The task is to find, among 14 crystals that contain barium, a crystal whose formation energy is −2.8154 eV/atom within 0.0800 eV/atom. Each candidate is calculated in turn with MACE-MPA-0, using MACE.

Previous calculations supply the mean nearest-neighbour distance for all candidates. They are collected in the following table.

\begin{tabular}{lr}
\hline
candidate & mean nearest-neighbour distance (Å) \\
\hline
Ba2PbAs2 (Cmc2\_1) & 3.06 \\
BaSrZrSnO6 (I4/mmm) & 2.25 \\
Ba3BAsO3 (P6\_3/mmc) & 2.17 \\
Ba2ZnBiAs (Ima2) & 2.98 \\
Ba3CaPd2O6 (C2) & 2.23 \\
BaLiBi (P-6m2) & 3.15 \\
BaRu2O6 (P-31m) & 2.05 \\
BaTi2PbO6 (P4mm) & 2.03 \\
BaCuAgO2 (C2/c) & 2.06 \\
BaSrTiRuO6 (P4mm) & 2.14 \\
BaSrGa4 (Pmmm) & 2.86 \\
Ba2I2O (Ibam) & 2.98 \\
Ba3GeTe4 (Pm-3m) & 3.44 \\
BaSr3Sn4O12 (P-42m) & 2.20 \\
\hline
\end{tabular}

Guide for the search: in earlier results for crystals that contain barium, a larger mean nearest-neighbour distance mostly came with a higher formation energy.

First comes BaCuAgO2, whose formation energy is −1.3365 eV/atom. Above the target: the next choice is BaTi2PbO6, with a smaller mean nearest-neighbour distance of 2.03 Å, giving −2.8495 eV/atom. Its value matches the target of −2.8154 eV/atom within the tolerance, so this is the crystal we were looking for.